Search over 13 crystals that contain lithium. Target volume per atom: 32.563 Å³ within 0.700 Å³. Each candidate is a separate rSCAN calculation in GPAW.

The mean atomic mass is already known for every candidate:

| candidate | mean atomic mass (u) |
|---|---|
| Li3P (Fm-3m) | 13 |
| Na3LiI4 (Pm-3m) | 73 |
| Li2La (P6/mmm) | 51 |
| NaLi7O4 (P-43m) | 11 |
| LiAlSi (half-Heusler) | 21 |
| Li3Sb (Fm-3m) | 36 |
| LiBr (zinc blende) | 43 |
| Li4RhH4 (I4/m) | 15 |
| Li2Te (antifluorite) | 47 |
| LiBeSb (P4/nmm) | 46 |
| LiI (rock salt) | 67 |
| LiH (rock salt) | 4 |
| LiZnAs (half-Heusler) | 49 |

The search relies on earlier results for crystals that contain lithium. In these, the volume per atom is mostly larger where the mean atomic mass is higher. The first candidate is Li2La. Its volume per atom comes out as 27.209 Å³. The value is too low, so the search moves to a higher mean atomic mass. LiI has 67 u, and its result is 27.452 Å³. That is too low. Next comes a crystal with a higher mean atomic mass: Na3LiI4, at 73 u. It gives 32.392 Å³. The target was 32.563 Å³. This crystal meets it. No further candidates are needed.